This search asks which biaxial strain in the (10-10) plane gives Zn2GeSnO6 (R3) a mean nearest-neighbour distance of 1.928 Å, to within 0.001 Å. Each step is a rigid-ion Morse calculation in LAMMPS. Each candidate setting must come from this list: -0.75, 0, +0.75 and +1.5 %.

We start at 0 % and obtain 1.935 Å.

The current value is too high. It is known that stretching a crystal usually moves its atoms apart, so the search shifts to -0.75 % and finds 1.927 Å.

This result lies close enough to the target of 1.928 Å, and the search ends after two runs.